Target: a band gap of 1.940 eV for Cs2GeCl6 (Fm-3m), within 0.020 eV, to be reached by adjusting the thickness of a film with (111) faces. Runs use LDA in Quantum ESPRESSO. Runs are possible only at 5.7, 11.4, 17.1 and 22.8 Å.

Run one is at 5.7 Å and gives 2.324 eV. 17.1 Å comes next, because the first run, made at an extreme setting, gave too high a value and left settings on one side only. Result: 2.004 eV. The last step went the right way but not far enough, so the next run is at 22.8 Å, further on. It gives 1.954 eV. Target reached within the tolerance after three runs, so no further runs are needed.